Selection by density within a set of crystals that contain oxygen

The goal is to find, among 12 crystals that contain oxygen, a crystal with a density of 6.56 g/cm³. A deviation of 0.10 g/cm³ is accepted. The density of each candidate is computed separately with rSCAN in VASP.

The following table gives the mean atomic mass of all candidates. These values were available before the search.

```
candidate           mean atomic mass (u)
LaInO3 (P3m1)                         60
ZrTiGe2O6 (I4mm)                      38
IrWO5 (Amm2)                          65
CdO (rock salt)                       64
MgAg2C2O6 (R-3)                       33
Mg2ZrSnO6 (Fm-3m)                     35
TaAlGe2O6 (P4/mmm)                    45
TiGeO4 (Cmmm)                         31
BaSrTa2O6 (Fm-3m)                     68
In2O (Pn-3m)                          82
Sr2FeNiO6 (P4/mmm)                    39
Al3InO4 (Amm2)                        32
```

The choice of candidates follows a trend seen in earlier results for crystals that contain oxygen. In these, a higher mean atomic mass usually comes with a higher density. The first candidate is TiGeO4. Its density comes out as 5.14 g/cm³. This is too low. A crystal with a higher mean atomic mass is next: TaAlGe2O6, with 45 u. It gives 6.53 g/cm³. The tolerance is met by this crystal. The search took two runs in total.